I wanted to find the strain along [100] under uniaxial stress at which SiGe2Pb (Pmm2) has a density of 5.806 g/cm³ (tolerance 0.006 g/cm³), so I ran VASP with rev-vdW-DF2 at several settings. Of all the settings, only 0, +1.5, +3 and +4.5 % are open to me for runs.

The first calculation was at +4.5 %. It came out at 5.693 g/cm³. The last result was too low, and since stretching a crystal usually lowers its density, +3 % was the sensible next setting. That run gave 5.729 g/cm³. Following a straight line through the last two results, I expected the target near −0.2 %. So I tried 0 %, the nearest setting, and got 5.806 g/cm³. Close enough to the target, so I stopped here.